Identifying crystals that contain molybdenum with a target Fermi velocity

From a pool of 15 crystals that contain molybdenum, one candidate at a time is calculated with PBE in GPAW, with the goal of finding a Fermi velocity of 3.98 ×10⁵ m/s to within 0.20 ×10⁵ m/s. The crystal structures had previously been relaxed with PBEsol. The table below lists the previously known mean atomic mass of each candidate.

| candidate | structure | mean atomic mass (u) |
|---|---|---|
| TiMo | R-3m | 71.91 |
| NbW2Mo | Cmm2 | 139.13 |
| WMo3 | P4/mmm | 117.92 |
| TiMoN2 | P3m1 | 42.96 |
| VMoN2 | R-3m | 43.73 |
| Ir3Mo | Cu3Au type | 168.15 |
| FeMo | Cmme | 75.90 |
| Mo2AsP | P-6m2 | 74.45 |
| MgFeCuMo | P4mm | 59.91 |
| TaMoN2 | P-3m1 | 76.23 |
| TaMoC2 | P-6m2 | 75.23 |
| TaMoN2 | P3m1 | 76.23 |
| TaMoN2 | P4/mmm | 76.23 |
| WMo | R-3m | 139.90 |
| TiMoN2 | R3m | 42.96 |

The choice of candidates is guided by the observation, from earlier results for crystals that contain molybdenum, that a higher mean atomic mass tends to coincide with a higher Fermi velocity.

The first candidate, FeMo, gives a Fermi velocity of 4.43 ×10⁵ m/s. With the value too high, a lower mean atomic mass is sought, and MgFeCuMo (59.91 u) is selected. It returns 3.42 ×10⁵ m/s. A linear estimate based on the two latest results gives a mean atomic mass of about 68.78 u. The closest remaining crystal, TiMo (71.91 u), yields 4.12 ×10⁵ m/s. As this matches the target within the tolerance, the crystal sought has been found and the search terminates.